Among 12 crystals that contain caesium, the one with a band gap of 1.92 eV, within 0.20 eV, is sought. The band gap is calculated with HSE06 in the unnamed code for one candidate at a time. The geometries are those obtained from an earlier relaxation with PBE. Before the search, the mean atomic mass of each candidate is already available, as shown in the following table.

```
candidate    structure  mean atomic mass (u)
Cs2LiPb3I9       P-3m1                135.76
CsPH2O4         P2_1/m                 28.74
Cs2HgMoF6        Fm-3m                 67.63
Cs2CoNiCl6       P-3m1                 59.61
Cs4TaBiCl12       R-3m                 74.83
CsAgO           I4/mmm                 85.59
Cs2CdMoF6        Fm-3m                 58.82
Cs2ZnMoF6        Fm-3m                 54.11
CsBiO2            C2/c                 93.47
Cs2NaMoF6        Fm-3m                 49.87
CsScWMoO8         P3m1                 48.80
Cs3FeF6          Fm-3m                 56.86
```

Among crystals that contain caesium, earlier results show that the band gap is mostly smaller where the mean atomic mass is higher. The candidates are chosen with this in mind.

The first candidate is Cs2NaMoF6, for which a band gap of 4.53 eV is obtained.

The last result exceeds the target. A candidate with a higher mean atomic mass is therefore calculated: CsAgO (85.59 u), which yields 2.73 eV.

Drawing a straight line through the last two points, the target should sit near a mean atomic mass of 101.66 u. CsBiO2 is nearest among those left, with 93.47 u, and comes out at 3.36 eV.

Contrary to expectation, CsBiO2 gives a value further from the target. This indicates that the mean atomic mass is not all that counts, and further candidates are considered. A higher mean atomic mass is sought in the next candidate because the last result lies above the target. This leads to Cs2LiPb3I9, with 135.76 u, which gives 2.01 eV.

This crystal is therefore accepted as the one looked for, and the search is concluded.